The aim here is to find the biaxial strain in its plane at which NiIBr (single layer) has a film height of 2.90 Å, to within 0.01 Å. The runs were done with PBE in SIESTA. Calculations are available only at the following settings: 0, +1, +2 and +4 %.

The search begins at 0 %, which gives 2.93 Å. The first run sat at one end of the available settings and its value came out too high. That leaves only the settings on one side, so the next run uses +2 %, which gives 2.88 Å. A straight-line estimate through the last two runs lands at about +1.2 %. Since +1 % is the nearest available setting, that was run next, giving 2.90 Å. With 2.90 Å at +1 %, the target of 2.90 Å is met. In total the search used three runs.